Calculations with PBE in Quantum ESPRESSO are used to find the biaxial strain in the (001) plane that brings the density of AlGaWO6 (P-42_1m) to 6.620 g/cm³, within 0.009 g/cm³. Calculations are available only at the following settings: -1, -0.5, 0, +0.5 and +1 %.

Starting at 0 %, the value comes out as 6.712 g/cm³. Because stretching a crystal usually lowers its density and the value so far is too high, +1 % is the setting to try next. It gives 6.618 g/cm³. This is within the tolerance, which ends the search after two runs. Exactly 6.620 g/cm³ would follow at about +0.979 %, by interpolation between the runs.